The task is to find, among 13 films that contain indium, a crystal whose ionisation energy is 5.55 eV, with a tolerance of 0.06 eV. Each candidate is calculated in turn using PBE in VASP 6.6.1. Earlier calculations give the band gap for every candidate, as set out in the following table.

```json
[
  {"candidate": "Sc4InN5(010)", "crystal structure": "Immm", "film": "9.1 Å", "band gap (eV)": 0.75},
  {"candidate": "Ga2In3As2P3(010)", "crystal structure": "Cm", "film": "8.3 Å", "band gap (eV)": 1.17},
  {"candidate": "Sc3InN4(010)", "crystal structure": "P2_1/m", "film": "6.5 Å", "band gap (eV)": 0.93},
  {"candidate": "Al6GaIn2N9(11-20)", "crystal structure": "–", "film": "10 Å, Ga at the surface", "band gap (eV)": 1.38},
  {"candidate": "Al3Ga2InSb6(10-10)", "crystal structure": "P31m", "film": "20.0 Å", "band gap (eV)": 0.64},
  {"candidate": "In2Se3(0001)", "crystal structure": "R-3c", "film": "6.3 Å", "band gap (eV)": 0.70},
  {"candidate": "GaInAs2(11-20)", "crystal structure": "P3m1", "film": "8.4 Å", "band gap (eV)": 1.11},
  {"candidate": "AlIn2Sb3(100)", "crystal structure": "I-4m2", "film": "6.9 Å", "band gap (eV)": 0.17},
  {"candidate": "Ga4InP5(100)", "crystal structure": "Imm2", "film": "5.9 Å", "band gap (eV)": 0.60},
  {"candidate": "Al2GaInN4(010)", "crystal structure": "Cm", "film": "8.1 Å", "band gap (eV)": 1.36},
  {"candidate": "Ga5In10Sb4As11(11-20)", "crystal structure": "–", "film": "11 Å, Sb at the surface", "band gap (eV)": 0.60},
  {"candidate": "GaInAsP(100)", "crystal structure": "Pmn2_1", "film": "8.3 Å", "band gap (eV)": 1.24},
  {"candidate": "Y2ScInN4(11-20)", "crystal structure": "R-3m", "film": "5.1 Å", "band gap (eV)": 0.33}
]
```

Among films that contain indium, a larger band gap has mostly gone together with a higher ionisation energy in earlier results, and this is used to choose among the candidates.

1. The first candidate is Al2GaInN4(010), whose ionisation energy comes out as 5.43 eV.
2. The result is below the target. We therefore move to a larger band gap and take Al6GaIn2N9(11-20) (1.38 eV), which gives 5.51 eV.

So Al6GaIn2N9(11-20) is the crystal sought, with a value of 5.51 eV against 5.55 eV, found after two runs in all.